### Search over shear strain between [001] and [100] for a target band gap of Zr2HfSnO8 (Amm2)

The question here is at which shear strain between [001] and [100] the band gap of Zr2HfSnO8 (Amm2) comes within 0.01 eV of 2.94 eV. I answered it with PBEsol calculations in VASP 6.6.1. The answer has to come from runs at 0, +2.25, +4.5 and +6.75 %, as I cannot run at any other setting.

At 0 %, the first run gives 2.87 eV.

The first run was at an extreme setting and gave a value that was too low. Only settings on one side of it remain, so I continued with +4.5 %, which gives 2.95 eV.

That result lies close enough to the target of 2.94 eV, and the search stops after two runs.

Between the runs, an interpolation puts exactly 2.94 eV at about +3.94 %.